We want to know at which share of Ni replaced by Pd the density of NiGe (Pnma) comes to 8.83 g/cm³, allowing 0.05 g/cm³ either way. r2SCAN calculations in the unnamed code will tell us. You can only run the calculation at the following settings: 0, 25, 50, 75 and 100 %.

The first run, at 0 %, gives 8.21 g/cm³. Our first run sat at the end of the range of settings, and its value came out too low. Only settings on one side remain, so we try 25 % next, which gives 8.46 g/cm³. We are closer now, but still short of the target. Going further to 50 % gives 8.71 g/cm³. This is an improvement, but not yet enough, so we continue to 100 % and get 9.21 g/cm³. We know the target lies between the results at 50 % and 100 %. So we calculate at 75 %, between these two, and obtain 8.96 g/cm³. Between 50 % and 75 % there is no other setting to try, and the target of 8.83 g/cm³ falls between their results. Neither result is within the tolerance. We report 50 % as the closest, with 8.71 g/cm³, and note that a straight line between the two results crosses 8.83 g/cm³ at about 62 %.